Which of 11 crystals of two elements has an effective hole mass of 1.081 mₑ, within 0.070 mₑ? The effective hole mass is calculated with LAK in VASP, one candidate at a time. Below are the candidates with their minimum direct gap, taken from earlier calculations.

```
candidate,structure,minimum direct gap (eV)
MgS,rock salt,5.2
CdTe,zinc blende,1.1
AlSb,zinc blende,1.9
SiO2,rutile,6.7
ZnS,P6_3mc,3.0
CsI,rock salt,4.2
Ta2O5,Pmmn,3.8
HfO2,rutile,4.6
ZnS,zinc blende,3.0
CaS,rock salt,3.9
AlN,wurtzite,5.4
```

We rely on a trend seen in crystals of two elements. There, the effective hole mass is mostly larger when the minimum direct gap is larger. The trend applies only to crystals of two elements.

For the first candidate, CaS, the effective hole mass is 0.559 mₑ. The result is below the target, so we pick a crystal with a larger minimum direct gap. This is MgS, with 5.2 eV. It yields 0.567 mₑ. Since the result is too low, the next choice is SiO2, with a larger minimum direct gap of 6.7 eV. The calculation gives 1.274 mₑ. Above target. We move to a smaller minimum direct gap and calculate AlN, at 5.4 eV. This gives 0.708 mₑ. The range from 5.4 eV to 6.7 eV is where the wanted minimum direct gap should lie. That range follows from the results so far and the rule that guided the search. It contains no untried candidate. The closest result was 1.274 mₑ, for SiO2. The search ends here without a match.